For 9 crystals that contain sulfur, the volume per atom is computed one by one with LDA using CP2K 2026.2, until a value of 18.0 Å³ within 0.3 Å³ is found.

For each candidate, the mean atomic mass is available in advance, as shown below.

| candidate | structure | mean atomic mass (u) |
|---|---|---|
| Ga2Tl2Se3S | P3m1 | 102.1 |
| Cd2Sn2TeSe2S | Pmm2 | 97.5 |
| SnSeS | P6_3mc | 76.6 |
| MoSeS | R3m | 69.0 |
| Co3Ni3Sn4S4 | Cm | 68.3 |
| Cd3Se2S | Imm2 | 87.9 |
| Cd4SeS3 | P3m1 | 78.1 |
| SiSnS4 | P-4m2 | 45.8 |
| TiZnPbS4 | R3m | 64.1 |

For crystals that contain sulfur, a larger volume per atom has mostly been found together with a higher mean atomic mass in earlier results, and candidates are chosen on this basis.

1. A first calculation is made for Ga2Tl2Se3S, giving 25.6 Å³.
2. Too high a value calls for a lower mean atomic mass, and Co3Ni3Sn4S4, with 68.3 u, is calculated next, yielding 15.0 Å³.
3. A straight line through the last two results puts the target at a mean atomic mass of about 77.9 u. Of the remaining candidates, Cd4SeS3 comes nearest (78.1 u) and gives 25.2 Å³.
4. A straight line through the last two results puts the target at a mean atomic mass of about 71.2 u. Of the candidates left, MoSeS comes nearest, at 69.0 u. It gives 18.1 Å³.

This is the crystal that was sought, and the search ends after four runs.